Which of 14 films that contain iron has a density of states near the Fermi level of 0.722 states/eV per atom, within 0.030 states/eV per atom? The density of states near the Fermi level is calculated with PBE in Quantum ESPRESSO 7.5, one candidate at a time.

Table: mean nearest-neighbour distance for each candidate, taken from earlier calculations.

```
candidate	crystal structure	film	mean nearest-neighbour distance (Å)
Fe3CoPd(0001)	–	8 Å, Pd at the surface	2.44
FeCo2(0001)	–	12 Å, Co at the surface	2.50
Nb5Fe2(001)	–	12 Å, Fe at the surface	2.72
Fe3C2(110)	I4/mmm	4.0 Å	1.89
TiFeS2(10-10)	P-3m1	8.7 Å	2.35
GaFe3(111)	Cu3Au type	8.4 Å	2.53
Fe2NiO3(001)	I4/mmm	13.0 Å	2.08
FeCoB2(100)	Pmn2_1	7.5 Å	1.93
FeCu3(110)	P4/mmm	3.6 Å	2.48
FePd(11-20)	R-3m	9.5 Å	2.58
Fe5Ni(100)	Cmmm	8.1 Å	2.44
FeNi(110)	P4/mmm	5.3 Å	2.48
FeCo(010)	Cmmm	12.1 Å	2.43
Fe3Co2Ni(110)	P4/mmm	6.1 Å	2.41
```

Guide for the search: in earlier results for films that contain iron, a larger mean nearest-neighbour distance mostly came with a higher density of states near the Fermi level.

For the first candidate, Fe3C2(110), the result is 0.677 states/eV per atom.

This is too low, so the next candidate has a larger mean nearest-neighbour distance: FeCoB2(100), at 1.93 Å. It gives 0.607 states/eV per atom.

Against the rule of thumb, FeCoB2(100) moved the value away from the target. The mean nearest-neighbour distance alone does not decide the outcome. To raise the result, TiFeS2(10-10) is chosen for its larger mean nearest-neighbour distance of 2.35 Å. It gives 0.833 states/eV per atom.

The linear estimate from the last two results places the target near a mean nearest-neighbour distance of 2.14 Å. The closest candidate left is Fe2NiO3(001) (2.08 Å), which yields 0.698 states/eV per atom.

The match is within the tolerance, so the search over crystals is complete.